The task is to find the biaxial strain in the (11-20) plane at which Ge (P6_3/mmc) has a mean nearest-neighbour distance of 2.4664 Å, within 0.0020 Å. The runs use r2SCAN in GPAW 26.7.0. Only the following settings are available: 0, +1.5, +3 and +4.5 %.

Start at 0 %. Result: 2.4550 Å. Because stretching a crystal usually moves its atoms apart and the current value is too low, the next setting to try is +1.5 %. This yields 2.4677 Å. That meets the tolerance, and the search stops after two runs. Interpolation between the runs puts exactly 2.4664 Å at about +1.35 %.